The search covers 12 films that contain selenium. Goal: an ionisation energy of 6.645 eV, within 0.080 eV. Each candidate is run separately with PBE0@PBE in GPAW 26.7.0. The crystal structures were relaxed beforehand with PBE. The band gap of every candidate is known from earlier calculations and listed below.

```
candidate           crystal structure                     film  band gap (eV)
AlAgSeS(010)                       Cc                    4.2 Å            4.5
Cs3Na6B3Se2O7(100)                  –   9 Å, Se at the surface            3.4
Zn3TeSeS(11-20)                  P3m1                    6.1 Å            3.5
Zn3TeSe2(10-10)                     –  10 Å, Te at the surface            2.6
Ge4Se5S3(100)                      C2                   15.3 Å            3.0
Si2SeO3(0001)                       –   7 Å, Se at the surface            4.3
CdPbSeS(11-20)                    R3m                    8.5 Å            3.2
Zn2CdSe3(010)                    Imm2                   12.5 Å            2.9
NaBiSeS(100)                   Pmn2_1                    8.4 Å            1.9
Zn3Se2O(10-10)                      –   10 Å, O at the surface            2.6
MgZnSe2(10-10)                 P6_3mc                   10.8 Å            3.4
LiInSe2(010)                   Pna2_1                   12.8 Å            3.3
```

Among films that contain selenium, those with a larger band gap mostly have a higher ionisation energy, according to earlier results. The choice follows that. A first run on Zn2CdSe3(010) returns an ionisation energy of 6.749 eV. To bring the value down, the next candidate has a smaller band gap: Zn3Se2O(10-10) (2.6 eV). It returns 6.598 eV. That matches 6.645 eV within the tolerance, so this is the crystal.